Reaching a target in-plane stress in NbTe2 (CdI2 type) by adjusting the biaxial strain in the (0001) plane

The question is at which biaxial strain in the (0001) plane the in-plane stress of NbTe2 (CdI2 type) reaches -4.1 GPa, within 0.4 GPa. Calculations with PBE+D3(BJ) in the unnamed code are used to answer it. No settings other than -3, -1.5, +1.5 and +3 % can be run.

Starting at +3 %, the calculation returns 3.5 GPa. So far the value is too high. The relevant fact is that more stretching needs more tensile stress. Accordingly, +1.5 % is tried next. Its result is 1.8 GPa. A linear estimate based on the two most recent runs gives about -3.7 %. The nearest setting available is -3 %, and the result there is -4.1 GPa. This result is within the tolerance. No further run is needed.